Finding a wanted formation energy among crystals that contain zirconium

Which of 10 crystals that contain zirconium has a formation energy of -0.5563 eV/atom, within 0.0700 eV/atom? We calculate the formation energy one candidate at a time with vdW-DF-cx in SIESTA 5.4.2. The table below lists the volume per atom for every candidate, taken from earlier calculations.

```
candidate            volume per atom (Å³)
Zr2HfCN2 (I4/mmm)                   12.10
ZrHfTi2N2 (P2_1)                    13.88
ZrTaS4 (P2/m)                       20.27
ZrTiSi2 (Cmmm)                      16.19
ZrVSi2 (Immm)                       15.55
ZrHfN2 (C2/m)                       11.75
ZrTi2VC4 (Pmmm)                     10.45
ZrTaTe4 (P2/m)                      28.05
Zr10AlSnPb6 (P-31m)                 22.36
ZrHfPb2O6 (I4mm)                    14.34
```

For crystals that contain zirconium, earlier results suggest a simple guide: a larger volume per atom usually comes with a higher formation energy. We start with ZrHfTi2N2, whose formation energy comes out as -1.5490 eV/atom. Too low. We move to ZrTaS4, whose volume per atom is larger at 20.27 Å³, and get -1.4962 eV/atom. The value falls short, so we look for a larger volume per atom. ZrTaTe4 has 28.05 Å³ and gives -0.5869 eV/atom. That meets the target of -0.5563 eV/atom, and this crystal is the one we were after.